**Search among crystals that contain copper for a given density**

Among 14 crystals that contain copper, one is sought whose density lies within 0.30 g/cm³ of 6.44 g/cm³. The density is obtained candidate by candidate from LDA calculations in SIESTA.

For all candidates the mean atomic mass is available in advance:

```
candidate   structure  mean atomic mass (u)
CuRu3           P-6m2                  91.7
NbCu             R-3m                  78.2
Ga2CuAgO4       P-6m2                  46.9
Ni2CuAg         F-43m                  72.2
Ga2Cu2TeS3         C2                  61.3
CaCuS2         P4/mmm                  41.9
Cu7Mo6           R-3m                  78.5
LiCuO            Cmcm                  28.8
CuPt3          P4/mmm                 162.2
GaCuTeSe         I4mm                  85.0
ScAlCu2       Heusler                  49.8
Cu2AuCl3         P3m1                  71.7
TiAlCu2       Heusler                  50.5
Ca2CuO3          Immm                  31.9
```

Among crystals that contain copper, a higher mean atomic mass has mostly gone with a higher density in earlier results, and the choice is guided by this.

The first calculation, for Ga2Cu2TeS3, yields 5.10 g/cm³.

The result falls short of the target. The next candidate is therefore Ni2CuAg, whose mean atomic mass is higher at 72.2 u, and it yields 10.20 g/cm³.

Drawing a straight line through the two latest results gives a mean atomic mass of roughly 64.2 u. Cu2AuCl3, with 71.7 u, is nearest among those remaining and returns 6.36 g/cm³.

With the target of 6.44 g/cm³ met within the tolerance, the search ends here, after three runs, with this crystal.